We look for a crystal with an effective hole mass of 1.00 mₑ within 0.06 mₑ among 16 crystals that contain aluminium. Each candidate gets its own LDA calculation in FLEUR. The calculations start from structures already relaxed with PBE.

Earlier calculations supply the band gap for all candidates. We list them in the table below.

| candidate | structure | band gap (eV) |
|---|---|---|
| ScAl3N4 | P-43m | 3.148 |
| LaScAl2O6 | Imm2 | 3.638 |
| Al3SbAs2 | P3m1 | 0.423 |
| Al4SbAsP2 | Pmm2 | 0.512 |
| ScAl2BiO6 | R3 | 2.908 |
| LaLuAl2O6 | Imm2 | 4.382 |
| AlGaAg2Te4 | I-4 | 0.375 |
| GaAlP2 | P-4m2 | 1.481 |
| Li2ScAlO4 | P-3m1 | 3.377 |
| Sc2AlN3 | P-3m1 | 0.300 |
| YSc2AlN4 | Cccm | 0.340 |
| ZnAl4CdO8 | F-43m | 3.022 |
| ScAlInN3 | Imm2 | 1.760 |
| LuYAl2O6 | P-3m1 | 3.362 |
| ScAlO3 | R3c | 4.579 |
| AlP | zinc blende | 1.491 |

Earlier results for crystals that contain aluminium show that those with a larger band gap mostly have a larger effective hole mass. We use this to guide the choice. The first candidate is ZnAl4CdO8, and its effective hole mass comes out as 0.87 mₑ. The value lies below the target, so the next candidate has a larger band gap: Li2ScAlO4 at 3.377 eV, giving 1.06 mₑ. The result satisfies the target 1.00 mₑ, so the search ends here. It takes two runs.